Among 13 crystals that contain cobalt, I look for one with a longitudinal speed of sound of 4.83 km/s, allowing 0.04 km/s either way. Each candidate is calculated separately with EAM in LAMMPS.

Earlier calculations give the volume per atom of each candidate, listed in the table below.

```
candidate         volume per atom (Å³)
Co2PdPt (C2/m)                   13.01
CoNi3Cu4 (R3m)                   11.37
CoAg (NiAs type)                 14.30
Fe2Co2Pt (R3m)                   12.01
CoNi2Pt (R3m)                    11.91
CoNi2Pd (C2/m)                   12.13
Co10Ag3Pd (Pm)                   12.89
CoNi3Pd4 (R3m)                   13.18
Co3Ni4Cu (P2/m)                  11.10
Co3Ni3Pd2 (Pm)                   12.16
Fe2CoAu (Pmmm)                   12.80
CoNiCu2 (I-4m2)                  11.38
Co3NiCu2 (Cm)                    11.31
```

Earlier results on crystals that contain cobalt link a larger volume per atom to a lower longitudinal speed of sound in most cases, and I rely on that when picking candidates. First I calculate Co10Ag3Pd, which gives 4.98 km/s. To bring the value down, I go to a crystal with a larger volume per atom: CoNi3Pd4 (13.18 Å³). It gives 4.76 km/s. A linear estimate based on the last two results points to a volume per atom of about 13.09 Å³. With 13.01 Å³, Co2PdPt is the closest candidate left. It gives 4.84 km/s. This candidate is the one I wanted, found after three runs.